# Band gap of HfTi3O8 (Cmmm) as a function of biaxial strain in the (001) plane

The aim is to set the biaxial strain in the (001) plane so that HfTi3O8 (Cmmm) reaches a band gap of 4.026 eV, to within 0.004 eV. Calculations with GLLB-SC in GPAW are used for this. The geometries come from an earlier relaxation with PBEsol. Calculations can be run at -1, -0.5, 0, +0.5 and +1 %, and at no other setting.

The first run is at 0 %. It gives 4.000 eV. That is too low. One run cannot show which way to go, so we try a second setting, at -1 %. It gives 4.052 eV. A straight line through the last two runs reaches the target at about -0.50 %. The nearest setting available is -0.5 %. It gives 4.024 eV. The result falls within the tolerance. No further runs are needed.